### Picking out a crystal with the right minimum direct gap from crystals that contain zinc

Which of these 14 crystals that contain zinc has a minimum direct gap of 2.989 eV, to within 0.100 eV? To find out, we calculate the minimum direct gap for one candidate at a time, using mBJ in VASP. The atomic positions and cell shapes come from an earlier relaxation with r2SCAN.

For each candidate, the mean atomic mass is already available. The table below lists it.

```
candidate      structure  mean atomic mass (u)
NaZn2AlTe4         I-42m                 86.39
ZnS             wurtzite                 48.72
Zn2GePb2O8          C2/m                 57.37
Zn3CdHgSe5          Imm2                 90.40
Zn3P2           P4_2/nmc                 51.62
Zn4Si3GeN8           P-4                 33.15
ZnHgTeSe            P3m1                118.14
ZnCO3               R-3c                 25.08
ZnGeO3               R-3                 37.20
ZnS               P6_3mc                 48.72
Zn4AlInO7       P6_3/mmc                 39.64
CsZnAs3O6             R3                 47.19
MgZn4CdO6           P2/m                 41.19
ZnAg2GeTe2Se2         P1                 95.86
```

Earlier calculations on crystals that contain zinc show a trend that guides our choice: crystals of this kind with a higher mean atomic mass mostly have a smaller minimum direct gap. Our first choice is Zn3CdHgSe5, and the calculation gives 1.722 eV. Too low, so next comes Zn2GePb2O8 with a lower mean atomic mass of 57.37 u, giving 1.884 eV. Too low. So the next pick has a lower mean atomic mass. Zn4AlInO7, with 39.64 u, gives 2.928 eV. This falls within the tolerance, so the search is complete after three runs, and this crystal is our answer.